# Selecting a crystal from films that contain iron by its net spin moment per atom

The question in this part is which of 8 films that contain iron has a net spin moment per atom of 1.520 μB, within 0.060 μB, where the net spin moment per atom is calculated for one candidate at a time with PBE in SIESTA 5.4.2. For each of the candidates, the density of states near the Fermi level had already been calculated previously, and the values are listed below.

| candidate | crystal structure | film | DOS within 0.2 eV of the Fermi level (states/eV per atom) |
|---|---|---|---|
| FeGe(10-10) | P6/mmm | 14.3 Å | 0.702 |
| FeCo(11-20) | WC type | 5.0 Å | 1.083 |
| Fe4CoNi2(0001) | R-3m | 17.2 Å | 1.024 |
| Fe2Ni3(110) | I4/mmm | 7.1 Å | 1.099 |
| Fe3CoNiPt(010) | Amm2 | 7.4 Å | 1.096 |
| BeFeNi2(110) | P4/mmm | 3.6 Å | 0.880 |
| TaFeN2(11-20) | P-6m2 | 4.4 Å | 0.608 |
| FeCoB2(010) | Amm2 | 8.6 Å | 0.822 |

Earlier results for films that contain iron show that those with a higher density of states near the Fermi level mostly also have a larger net spin moment per atom, and this trend was used to guide the choice of candidates.

The search begins with FeCoB2(010), for which the calculation gives 0.414 μB. Because the last result is too low, Fe2Ni3(110) was taken next, as its density of states near the Fermi level of 1.099 states/eV per atom is higher, and the calculation gives 1.533 μB. This value is sufficiently close to the target, so this crystal is the one the search was aiming for.